CuCl (zinc blende): the share of Cl replaced by Br that gives a chosen density

The density of CuCl (zinc blende) should reach 5.402 g/cm³ within 0.050 g/cm³. The share of Cl replaced by Br is varied to find the point. Method: PBEsol, program: GPAW 26.7.0. The choice is limited to 0, 25, 50, 75 and 100 %. Runs at other settings are not possible.

Run 1, at 25 %: 4.683 g/cm³. Below target. With one point the trend is unknown, so 50 % is tried next. Result: 4.946 g/cm³.

Drawing a straight line through the two latest runs points to about 93 %. So the next run is at 100 %, which gives 5.392 g/cm³. The value is within the tolerance. The target was 5.402 g/cm³. Runs made: three runs.